For Ta (P4_2/mnm), we search for the strain along [001] under uniaxial stress that gives a density of 16.072 g/cm³, with a tolerance of 0.007 g/cm³. The calculations use SevenNet-l3i5 in SevenNet. You can pick from -3, -2, -1 and 0 %, and no other settings are possible for the runs.

We start at 0 % and get 16.058 g/cm³. It helps to remember that stretching a crystal usually lowers its density. Our value is too low, so -2 % is the next setting on the right side, and it gives 16.123 g/cm³. The target lies between the results at -2 % and 0 %, so we try -1 %, which lies in between. It gives 16.091 g/cm³. The target of 16.072 g/cm³ lies between the results for the neighbouring settings -1 % and 0 %, but neither result is within the tolerance. The closer of the two is 0 %, with 16.058 g/cm³. A straight line between the two results reaches 16.072 g/cm³ at about -0.4 %.